Calculations with PBE in VASP 6.6.1 are used to find which of 12 crystals of four elements reaches a mean nearest-neighbour distance of 3.1689 Å, within 0.0500 Å. We go through the candidates one by one. The table below gives the mean atomic mass of each candidate, which is known in advance.

\begin{tabular}{lrr}
\hline
candidate & structure & mean atomic mass (u) \\
\hline
ScAl3Ga2N6 & C2/m & 29.1 \\
LuBe2N2Cl & P-6m2 & 42.7 \\
YNbZn2O6 & Cc & 40.9 \\
CdFe4GeO8 & F-43m & 38.3 \\
ZnTl2ICl3 & P2\_1 & 101.1 \\
Ni2PdIrSi4 & Pm & 66.0 \\
GaIn2AsP2 & Cm & 72.7 \\
SrZnSn2O6 & P4/mmm & 48.6 \\
Ag5PS4I2 & Amm2 & 79.4 \\
Al3GaSb3P & Amm2 & 68.4 \\
Cs2TlSbBr6 & Fm-3m & 107.1 \\
Rb2SrPbBr6 & P2\_1/c & 94.5 \\
\hline
\end{tabular}

A trend from earlier results guides the choice. Among crystals of four elements, those whose mean atomic mass is higher mostly have a mean nearest-neighbour distance that is larger.

Our first calculation is for ZnTl2ICl3. The mean nearest-neighbour distance is 2.6032 Å. The result falls short of the target. So we look for a higher mean atomic mass and take Cs2TlSbBr6, with 107.1 u. Its result is 3.1363 Å. That is close enough to 3.1689 Å, and the search ends with this crystal.